Task: among 14 crystals of space group Im-3m, find one with a formation energy of -0.391 eV/atom, within 0.080 eV/atom. I compute one candidate at a time, using PBE in the unnamed code.

Known mean nearest-neighbour distances of the candidates, from earlier calculations:

\begin{tabular}{lr}
\hline
candidate & mean nearest-neighbour distance (Å) \\
\hline
Al4Co3Ni & 2.4815 \\
Fe4Co3Ni & 2.4643 \\
Ba3SrZr4O12 & 2.2806 \\
Sc4AlCu3 & 2.8583 \\
InSb7 & 3.2852 \\
Zr4Co7Ge6 & 2.5211 \\
WMo3O12 & 1.9084 \\
Ti4Fe3Co & 2.5645 \\
La4MgZn3 & 3.3001 \\
Hf4Co7Ge6 & 2.5126 \\
Ti4Co7Ge6 & 2.4661 \\
Sc4Al3Cu & 2.9142 \\
AlFe3Co4 & 2.4682 \\
La4Mg3Zn & 3.3885 \\
\hline
\end{tabular}

Previous results for crystals of space group Im-3m link mean nearest-neighbour distance and formation energy. Those with a larger mean nearest-neighbour distance mostly have a higher formation energy, and I choose on that basis.

Zr4Co7Ge6 comes first. It gives -0.609 eV/atom. Below target. The next choice is Ti4Fe3Co, with a larger mean nearest-neighbour distance of 2.5645 Å, giving -0.417 eV/atom. That is the crystal sought. I needed two runs to find it.